### Finding the biaxial strain in the (001) plane for a target density in Al2Mo (P4/mmm)

The workflow varies the biaxial strain in the (001) plane for Al2Mo (P4/mmm). It stops when the calculated density is within 0.010 g/cm³ of 4.383 g/cm³. All runs use PBE in the unnamed plane-wave code. Only the settings -1.5, -0.75, 0, +0.75 and +1.5 % are available for runs.

The first run is at 0 %. It gives 4.330 g/cm³.

The value so far is too low. Since stretching a crystal usually lowers its density, the next setting is taken from the side this points to. That setting is -1.5 %. It gives 4.427 g/cm³.

The last two results define a straight line. This line meets the target at about -0.82 %. The next run uses the nearest setting, -0.75 %, and gives 4.379 g/cm³.

The result is close enough to the target. The search finishes after three runs.